The aim was to find the biaxial strain in the (0001) plane that brings the volume per atom of VSbSe4 (P-6m2) to 22.540 Å³, within a tolerance of 0.050 Å³, on the basis of PBE+D3(BJ) calculations carried out in VASP. Runs can be carried out only at -2, -1, 0, +1 and +2 %, with no intermediate settings.

We began at 0 %, which yields 22.289 Å³. With the current value too low, the choice of the next setting follows from the fact that stretching a crystal usually gives it more volume. Accordingly, +2 % is calculated next and yields 22.767 Å³. The linear estimate based on the last two runs is about +1.1 %, and the closest setting that can be used, +1 %, gives 22.564 Å³. Since this is within the tolerance, the search is complete after three runs.

Each of the runs mentioned above appears in the table below, which preserves the order of execution.

| strain (%) | volume per atom (Å³) |
|---|---|
| 0 | 22.289 |
| 2 | 22.767 |
| 1 | 22.564 |